### Determination of the pressure that yields a target volume per atom in Zr3HfS8 (P-42m)

Calculations with SevenNet-l3i5+D3(BJ) in SevenNet are used to find the pressure at which the volume per atom of Zr3HfS8 (P-42m) is 19.8 Å³, within 0.1 Å³. Only the settings 0, 1.5, 3 and 6 GPa are accessible to the calculations.

A first calculation at 0 GPa gives 20.5 Å³.

The current value is too high. It is known that pressure lowers the volume per atom. The search therefore moves to 1.5 GPa, which yields 20.1 Å³.

The straight line through the two most recent results meets the target at roughly 2.6 GPa. At 3 GPa, the nearest setting that can be used, the calculation gives 19.8 Å³.

With this result inside the tolerance, the search ends.